### Screening crystals that contain boron for a target minimum direct gap

Among 11 crystals that contain boron, one with a minimum direct gap of 1.004 eV, within 0.200 eV, is sought. Calculations with LAK in VASP 6.6.1 are run one candidate at a time.

The volume per atom of every candidate is known from earlier calculations. We list them below.

| candidate | structure | volume per atom (Å³) |
|---|---|---|
| ScGa2BN4 | Pm | 10.99 |
| BC2N | Pmm2 | 5.96 |
| InB2PN2 | P3m1 | 11.44 |
| AlBN2 | P3m1 | 8.31 |
| AlBP2 | Pmn2_1 | 15.98 |
| B3BiO6 | C2 | 11.42 |
| GaBPN | P3m1 | 12.11 |
| Ga3B2N5 | I-4m2 | 9.23 |
| In2BN3 | P3m1 | 12.92 |
| B2SbAs | P-4m2 | 16.40 |
| InBN2 | P3m1 | 10.93 |

We choose candidates using a trend in earlier results for crystals that contain boron. In these, the minimum direct gap is mostly smaller when the volume per atom is larger.

First, Ga3B2N5 is calculated. The result is 3.567 eV. The result is above the target. The next choice is GaBPN, with a larger volume per atom of 12.11 Å³. It gives 1.026 eV. The value fits the target within the tolerance. The search ends after two runs.